Finding the biaxial strain in the (001) plane that gives LuAl2 (cubic Laves) a chosen density

Which biaxial strain in the (001) plane gives LuAl2 (cubic Laves) a density of 6.53 g/cm³, to within 0.01 g/cm³? PET-MAD-S 1.6 runs in UPET 0.3.1 settle this. The accessible settings are limited to -0.75, 0, +0.75 and +1.5 %.

A first run at 0 % yields 6.61 g/cm³. So far the value is too high, and stretching a crystal usually lowers its density. Hence the next run uses +1.5 %. Result: 6.45 g/cm³. A linear estimate from the last two runs gives about +0.75 %. The next run uses the nearest setting, +0.75 %, and gives 6.53 g/cm³. This lies within the tolerance of the target, so no further run is needed. Total: three runs.